Here we look for the biaxial strain in the (001) plane at which the density of CsMn2P2 (I4/mmm) equals 4.72 g/cm³, within 0.01 g/cm³, based on PW91 calculations in VASP 6.6.1. Runs are available only at the following settings: -1.6, -0.8, 0, +0.8 and +1.6 %.

Starting at 0 %, the calculation gives 4.70 g/cm³.

Going to -1.6 % is the natural next step, because the value is too low and stretching a crystal usually lowers its density. The run at -1.6 % gives 4.80 g/cm³.

The results at -1.6 % and 0 % bracket the target. A run at -0.8 %, in between, gives 4.75 g/cm³.

The search ends without a match. Settings -0.8 % and 0 % are neighbours, and the target of 4.72 g/cm³ falls between their results, yet both miss the tolerance. The nearer one is 0 %, which gives 4.70 g/cm³. Drawing a straight line between the two results puts 4.72 g/cm³ at roughly -0.32 %.